This memo reports a search among 10 crystals that contain sodium for one with a formation energy of -1.54 eV/atom, to within 0.09 eV/atom. Candidates are calculated one after another with PBE using VASP. The table below lists the volume per atom of each candidate, taken from earlier calculations.

```
candidate   structure  volume per atom (Å³)
NaInCuS3         Imm2                20.275
NaSbP2          Fd-3m                47.197
NaAuTe         P4/nmm                25.860
NaLaHf2S6        Amm2                24.722
NaLaTi2O6        Imm2                11.790
Na2VZnO4        P-6m2                13.442
NaLiSb2F12       R-3m                17.291
Na5SrCaP3       I-4m2                25.991
NaAu7O4          C2/m                18.499
CsNaCl2          R-3m                32.387
```

Within crystals that contain sodium, the volume per atom and the formation energy have tended to rise together: those with a larger volume per atom mostly have a higher formation energy. This informs the choice.

Run 1: NaLaTi2O6, with -3.05 eV/atom. With the result too low, the search moves to NaLaHf2S6, whose volume per atom is 24.722 Å³, a larger value. It yields -1.54 eV/atom. The crystal meets the requirement, so no further candidates are checked. Total: two runs.